Target: a volume per atom of 10.28 Å³ for WMo3N4 (C2/m), within 0.01 Å³. The strain along [001] under uniaxial stress is varied in SevenNet-0 runs with SevenNet. The only available settings are -2, -1, 0, +1 and +2 %.

Starting at 0 % gives 10.24 Å³. Stretching a crystal usually gives it more volume. With the current value too low, the next setting is +1 %, which yields 10.28 Å³. The target, 10.28 Å³, is reached within tolerance, so the search ends here after two runs.